For Na2Se (antifluorite), we look for the biaxial strain in the (111) plane that brings the minimum direct gap to 3.58 eV, within 0.01 eV. Each run uses PBE0@PBE in GPAW. We don't relax the structures in these runs. That step uses PBEsol, a different method, and happens first. The runs are limited to -0.5, 0, +0.5 and +1 %, and nothing in between.

The first run, at 0 %, gives 3.65 eV. We're above the target, but with a single run we can't tell which direction helps. So we run at +0.5 % and get 3.61 eV. The linear estimate from the last two runs puts the target at about +0.87 %. So we go to +1 %, the nearest setting we have, which gives 3.58 eV. That is within the tolerance, so we stop here after three runs.